Finding the strain along the line at right angles to a shortest lattice vector under uniaxial stress that sets the maximum atomic spin moment of VTe2 (single layer)

Question: at which strain along the line at right angles to a shortest lattice vector under uniaxial stress does the maximum atomic spin moment of VTe2 (single layer) reach 0.79 μB, within 0.01 μB? We answer this with LDA calculations in GPAW with local orbitals. Structure relaxation was done separately, with PBE. Only the settings 0, +0.75, +1.5 and +2.25 % are available for runs.

The search begins at +1.5 %, with a result of 0.74 μB. This is too low. One run does not show which way to go, so we try +0.75 % next. It gives 0.69 μB. A straight line through the last two runs reaches the target at about +2.25 %. The nearest available setting is +2.25 %, which gives 0.79 μB. This value is close enough to the target of 0.79 μB. The search took three runs.